Among 11 crystals of space group C222, we look for one with a maximum zone-centre phonon frequency without LO shift of 241 cm⁻¹, to within 9 cm⁻¹. Candidates are calculated one after another with PET-OMat-S in UPET.

Earlier calculations give the volume per atom of each candidate:

```json
[
  {"candidate": "CoAuSn8", "volume per atom (Å³)": 24.50},
  {"candidate": "ZnFeSn8", "volume per atom (Å³)": 24.15},
  {"candidate": "TiAl8Cu3", "volume per atom (Å³)": 16.03},
  {"candidate": "Zn3Te2Se", "volume per atom (Å³)": 24.77},
  {"candidate": "Na2Zn3GeAs4", "volume per atom (Å³)": 22.35},
  {"candidate": "V2Zn5Pt", "volume per atom (Å³)": 14.50},
  {"candidate": "GaInSb2", "volume per atom (Å³)": 26.26},
  {"candidate": "HfTi2VO8", "volume per atom (Å³)": 12.29},
  {"candidate": "Ta2WSi6", "volume per atom (Å³)": 14.33},
  {"candidate": "TiNb2Si6", "volume per atom (Å³)": 14.60},
  {"candidate": "TaV2Ge6", "volume per atom (Å³)": 15.42}
]
```

Earlier results hold a useful trend for crystals of space group C222. Their maximum zone-centre phonon frequencies without LO shift mostly fall as their volumes per atom rise, so a larger volume per atom points to a lower maximum zone-centre phonon frequency without LO shift, and this guides the choice. The first candidate is CoAuSn8, with a maximum zone-centre phonon frequency without LO shift of 183 cm⁻¹. The value falls short of the target. A crystal with a smaller volume per atom is next, Na2Zn3GeAs4 with 22.35 Å³, and it gives 234 cm⁻¹. The match is within the tolerance, so the search over crystals is complete.